# On the share of Se replaced by S required for a given mean nearest-neighbour distance of GeSe (Pnma)

At what share of Se replaced by S does the mean nearest-neighbour distance of GeSe (Pnma) reach 2.62 Å, to within 0.01 Å? This question is addressed here by calculations with rVV10 in the unnamed code. The set of settings at which calculations were possible is limited to 0, 25, 50, 75 and 100 %.

The search begins at 25 %, where the value obtained is 2.57 Å.

The value lies below the target. To establish the direction in which to proceed, a second run is made at 75 %, with the result 2.50 Å.

This step proved to be in the wrong direction, and the next calculation is made on the other side, at 0 %. The value obtained is 2.62 Å.

The result is therefore within the tolerance, and the search concludes.

All of the calculations mentioned in the preceding paragraphs are summarised below in chronological order.

| share replaced (%) | mean nearest-neighbour distance (Å) |
|---|---|
| 25 | 2.57 |
| 75 | 2.50 |
| 0 | 2.62 |